This search goes through 13 crystals of four elements, calculating one transverse speed of sound at a time with MACE-MPA-0 in MACE, until one comes within 0.100 km/s of 1.418 km/s.

Here are the candidates with their mean atomic mass, which is known in advance.

```
candidate,mean atomic mass (u)
Al2In4PN5 (P3m1),51.2
Sr3HfTi2O9 (P-3m1),45.4
Hg4Te2SeS (Pmm2),146.1
HfNbPb2O6 (P4/mmm),78.2
Tl2CdSe2O6 (R-3m),70.5
AlGaInN3 (Cm),42.3
Fe6Ni2As3P (Pm),59.0
BaSrCu6O8 (Immm),45.9
Al7Co2Ni2Cu4 (P3m1),45.2
Li2TaSbO6 (R3),41.3
Ba2Na3SrP3 (Amm2),58.2
Hf2TiTaN4 (P2/m),80.2
ZrHfCoP (Pm),89.9
```

For crystals of four elements, a higher mean atomic mass has mostly gone together with a lower transverse speed of sound in earlier results, and this helps us decide which candidate to try. For Li2TaSbO6, the first candidate, the calculated transverse speed of sound is 3.834 km/s. The value lies above the target. We therefore choose a crystal with a higher mean atomic mass, namely Hg4Te2SeS (146.1 u), which gives 1.379 km/s. Since this is close enough to 1.418 km/s, we have found the crystal and stop here after two runs.